For GaIn3Se3S (P3m1), the minimum direct gap depends on biaxial strain in the (0001) plane. The aim is a value of 0.569 eV, within 0.020 eV. The calculations are done with PBE+D3(BJ) in CP2K. The settings at which a calculation may be performed are restricted to -2.4, -1.6, -0.8 and 0 %.

The first run is at 0 %. It gives 0.413 eV. An end setting was tried first, and the value was too low. The remaining settings all lie on one side of it. Next comes -1.6 %, which gives 0.716 eV. A linear estimate from the last two runs points to about -0.82 %. The run at -0.8 % is the nearest possible. Its value is 0.563 eV. The target is met within the tolerance. That ends the search after three runs.